This search looks for the biaxial strain in the (001) plane giving KLaSn2O6 (I-42m) a strain normal to the plane of 0.703 %, with a tolerance of 0.100 %. Each run is a PBEsol calculation in VASP 6.6.1. We can run at -2, -1, +1 and +2 % and at no other settings.

At -2 % the calculation returns 1.572 %. Because a crystal that is stretched in a plane usually gets thinner across it, and the current value is too high, +1 % is the setting to try next. It gives -0.692 %. On a straight line through the last two results, the target would lie at about -0.8 %. The nearest setting to hand is -1 %. It gives 0.765 %. That is near enough to 0.703 %. Search finished after three runs.